The mean nearest-neighbour distance of TaNb2WC4 (Pmm2) is to be brought to 2.260 Å, within 0.002 Å, by varying the biaxial strain in the (001) plane. Each run is a PBEsol calculation in VASP 6.6.1. Runs are possible only at the following settings: 0, +1.5, +3 and +4.5 %.

The first run, at 0 %, gives 2.227 Å.

+1.5 % is chosen next, because the value is too low and stretching a crystal usually moves its atoms apart. It gives 2.244 Å.

The last two runs give a linear estimate of about +2.9 %. At +3 %, the nearest available setting, the result is 2.256 Å.

The step helped but did not reach the target. A run further on, at +4.5 %, yields 2.261 Å.

The result is close enough to 2.260 Å, and the search is complete after four runs.

By interpolation, the setting for exactly 2.260 Å is about +4.20 %.